For TeSO6 (R-3), the pressure is sought at which the volume per atom equals 9.51 Å³ to within 0.02 Å³. The runs are done with PBEsol in Quantum ESPRESSO. The available settings are limited to 0, 1.5, 3 and 4.5 GPa.

A first calculation at 3 GPa yields 9.41 Å³.

So far the value was too low. The next setting, 1.5 GPa, lies on the side indicated by the fact that pressure lowers the volume per atom. Its result was 9.51 Å³.

This lies within the tolerance of the target, so the search ends.